This search looks for the pressure that gives RbTe2Se6 (R-3m) a density of 4.619 g/cm³, allowing 0.020 g/cm³. All runs are done in UPET 0.3.1 with PET-MAD-S 1.6. The available settings are restricted to 0, 1, 2 and 3 GPa.

The search starts at 0 GPa, which gives 4.307 g/cm³. So far the result is too low. It is known that pressure raises the density. The next setting is therefore 2 GPa, and it yields 4.632 g/cm³. This meets the target of 4.619 g/cm³: at 2 GPa the value is 4.632 g/cm³. The search took two runs.